Which of the crystals that contain iridium reaches the wanted mean nearest-neighbour distance

Target: a mean nearest-neighbour distance of 2.6916 Å ± 0.0100 Å, among 14 crystals that contain iridium. Each mean nearest-neighbour distance is calculated individually with PET-OMAD-S in UPET.

Known values of the mean atomic mass for the candidates:

| candidate | mean atomic mass (u) |
|---|---|
| TaCu2Ir (P4/mmm) | 125.07 |
| Al4RhIr3 (Im-3m) | 98.44 |
| Al10Co2Cu2Ir (P4mm) | 47.13 |
| Al6RhIr (P-6m2) | 57.13 |
| PtIr7 (Fmm2) | 192.58 |
| Al3CoIr2 (P-3m1) | 87.39 |
| IrSbTe (P2_13) | 147.19 |
| Co2IrSi3 (P4/mmm) | 65.72 |
| IrSi2 (fluorite) | 82.80 |
| IrRu2 (C2/m) | 131.45 |
| CaZrIr4 (F-43m) | 150.03 |
| CuIr (WC type) | 127.88 |
| Ni2Ir2SiGe3 (Pm) | 93.48 |
| Y2CuIr (P4/mmm) | 108.39 |

Earlier results for crystals that contain iridium show that those with a higher mean atomic mass mostly have a larger mean nearest-neighbour distance. This guides the choice of the next candidate. Starting with Ni2Ir2SiGe3, we obtain a mean nearest-neighbour distance of 2.3748 Å. The value falls short. PtIr7, with a higher mean atomic mass of 192.58 u, is tried next and gives 2.6973 Å. With this result, the sought crystal is found and the search is complete.